### W3MoS8 (Imm2): the biaxial strain in the (010) plane required for a given mean nearest-neighbour distance

It was to be found at which biaxial strain in the (010) plane the mean nearest-neighbour distance of W3MoS8 (Imm2) comes to 2.3989 Å, within 0.0010 Å. For this, calculations were run with PET-OMat-S+D3(BJ) in UPET. Runs can only be carried out at the following settings: -2, -1, 0, +1 and +2 %.

The first run, at 0 %, gave 2.4043 Å. It is known that stretching a crystal usually moves its atoms apart. With the current value too high, the search was therefore moved to -2 %, where 2.3927 Å was found. A straight line through the last two results gives about -0.9 % for the target. The nearest available setting is -1 %, which gave 2.3984 Å. The tolerance is met by this value, so the search was concluded.